## Sifting through crystals that contain lithium in pursuit of a given minimum direct gap

Which of 16 crystals that contain lithium has a minimum direct gap of 1.2 eV, to within 0.1 eV? To find out, the minimum direct gap is calculated for one candidate at a time with PBE in FLEUR. The table below gives the mean atomic mass, already known, for each of the candidates.

| candidate | structure | mean atomic mass (u) |
|---|---|---|
| Li2SnN2 | P-3m1 | 32.12 |
| Li4AgCl5 | R-3m | 31.29 |
| Li2TaNbO6 | P4/m | 38.37 |
| NaLiNb2O4 | P-3m1 | 34.97 |
| LiH | rock salt | 3.97 |
| LiPSe2 | Cc | 48.96 |
| Li6TeO6 | R-3 | 20.40 |
| Li8S3O | Pm-3m | 13.97 |
| KNaLi2Se2 | P4mm | 38.98 |
| Li3SbAs2O6 | C2/m | 32.37 |
| LiBeAs | P6_3/mmc | 30.29 |
| LiSbO2 | R-3m | 40.17 |
| LiSbS3 | R3c | 44.98 |
| LiZnF3 | cubic perovskite | 25.86 |
| Li2AlGaO4 | C2/m | 21.82 |
| LiTaO3 | cubic perovskite | 47.18 |

Earlier results for crystals that contain lithium show that those with a higher mean atomic mass mostly have a smaller minimum direct gap, which helps to guide the choice.

The first candidate is Li6TeO6, with a minimum direct gap of 3.5 eV. Since the value is above the target, a crystal with a higher mean atomic mass comes next. LiSbS3, whose mean atomic mass is 44.98 u, yields 0.6 eV. A linear estimate from the two latest results places the target at about 39.89 u in mean atomic mass. LiSbO2, at 40.17 u, is the closest remaining candidate, giving 1.2 eV. With that result, the search has found its crystal, after three runs.